Which of 15 crystals that contain scandium has a minimum direct gap of 2.211 eV, within 0.100 eV? To find out, I calculated the minimum direct gap with LDA in CP2K for one candidate after another. I took the crystal structures as relaxed with r2SCAN and did not relax them again. I already had the mean atomic mass of each candidate. The list follows.

| candidate | structure | mean atomic mass (u) |
|---|---|---|
| YScInN3 | I4mm | 48.45 |
| YSc4In3N8 | Pm | 45.33 |
| ScAl3N4 | Pm | 22.74 |
| Sc2ZrPbO6 | R32 | 48.43 |
| Sc5GaN6 | P-6m2 | 31.55 |
| ScAl2Ga2InN6 | Cm | 36.44 |
| ScZn4AlO7 | P6_3/mmc | 34.27 |
| ScIn3N4 | Pm | 55.68 |
| ScZnInO4 | R3m | 41.31 |
| Sc3Zn2AlO8 | R-3m | 30.04 |
| YSc4GaN6 | P2/m | 35.21 |
| Sc2GaIn2N5 | C2/m | 45.93 |
| Sc4AlIn3N8 | Pm | 41.46 |
| ScGa3O6 | Cm | 35.01 |
| ScGa2In3N6 | C2/m | 51.08 |

The choice of candidates follows earlier results for crystals that contain scandium: there, those whose mean atomic mass is higher mostly have a minimum direct gap that is smaller.

The first candidate was ScZnInO4. Its minimum direct gap came out as 1.714 eV.

Since the result was too low, the next candidate needed a lower mean atomic mass. I chose ScAl2Ga2InN6, with 36.44 u, and got 2.141 eV.

The value is close enough to 2.211 eV, so this crystal is the one I wanted, found after two runs.